Searching crystals that contain zinc for a given minimum direct gap

Which of 11 crystals that contain zinc has a minimum direct gap of 0.748 eV, within 0.100 eV? Candidates are calculated one by one with r2SCAN+rVV10 in the unnamed plane-wave code. All crystals were relaxed with PBEsol first.

The mean atomic mass is already known for every candidate:

| candidate | structure | mean atomic mass (u) |
|---|---|---|
| ZnHgPb2S4 | Cm | 101.08 |
| ZnCd2HgS4 | Cm | 77.38 |
| ZnCdSeS | R3m | 72.21 |
| Mg6ZnO7 | R-3m | 23.09 |
| BaSrZn2S2O2 | Amm2 | 56.48 |
| ZnHgSeS | R3m | 94.25 |
| Mg4ZnO5 | C2/m | 24.26 |
| ZnPbS2 | R-3m | 84.17 |
| Zn5Cd5Te8S2 | Cm | 98.69 |
| MgZnSeS | R3m | 50.18 |
| Zn5Se2S3 | Cm | 58.10 |

Earlier results for crystals that contain zinc show that a higher mean atomic mass mostly goes with a smaller minimum direct gap. This guides the choice.

A first run on MgZnSeS returns a minimum direct gap of 2.192 eV. To bring the value down, the next candidate has a higher mean atomic mass: ZnCd2HgS4 (77.38 u). It returns 0.836 eV. ZnCd2HgS4 meets the target with 0.836 eV, after two runs.